# Finding the biaxial strain in the (11-20) plane at which W4Mo3N7 (P-6m2) reaches a target strain normal to the plane

For W4Mo3N7 (P-6m2), the aim is to find the biaxial strain in the (11-20) plane at which the strain normal to the plane comes to -0.685 %, within 0.200 %, using PBEsol calculations in VASP. Only the settings -2.4, -1.2, +1.2 and +2.4 % were available for the runs.

Starting at -1.2 %, the calculation gives 0.844 %. It is known that a crystal that is stretched in a plane usually gets thinner across it. With the present value too high, the next run therefore uses +2.4 %, which yields -1.476 %. Drawing a straight line through the last two results puts the target at about +1.2 %, so the next run is at +1.2 %, the nearest setting available. It gives -0.757 %. Here the tolerance is met, and the search stops after three runs in total.